**Screening of crystals of four elements for a chosen band gap**

This search looks through 11 crystals of four elements for a band gap of 0.8 eV, within 0.1 eV. I ran G0W0@PBE calculations in VASP for one candidate after another. I took the structures from an earlier relaxation at the rVV10 level.

Below, each candidate is shown with its mean atomic mass, known in advance.

```
candidate   structure  mean atomic mass (u)
SrPbPCl          Pmm2                  90.3
GeSnSeS            Pm                  75.6
PbAs2Te2S2       R-3m                  96.6
MgGe2SnO4        P4mm                  44.0
Sn4TeSeS2          Pm                  93.2
SrPbPBr          Pmm2                 101.4
Ba2TiSnO6      P4/mmm                  53.7
WMoSe2S2        P-6m2                  83.6
AlB2AsN2           Cm                  25.3
TiSnSe2S2        P3m1                  64.8
TiSnPb2O6        P4mm                  67.7
```

Among crystals of four elements, earlier results indicate that a higher mean atomic mass usually comes with a smaller band gap. This tells me which candidate to try. My first calculation was for GeSnSeS. It gave 1.0 eV. To bring the value down, I picked WMoSe2S2, with a higher mean atomic mass (83.6 u), and got 1.2 eV. For WMoSe2S2 the value moved the wrong way, so the mean atomic mass is only a rough guide. The search continued. To bring the value down, I picked PbAs2Te2S2, with a higher mean atomic mass (96.6 u), and got 0.6 eV. A straight line through the last two results puts the target at a mean atomic mass of about 92.3 u. Of the remaining candidates, Sn4TeSeS2 comes nearest (93.2 u), and it gave 0.8 eV. This crystal is the one I was looking for.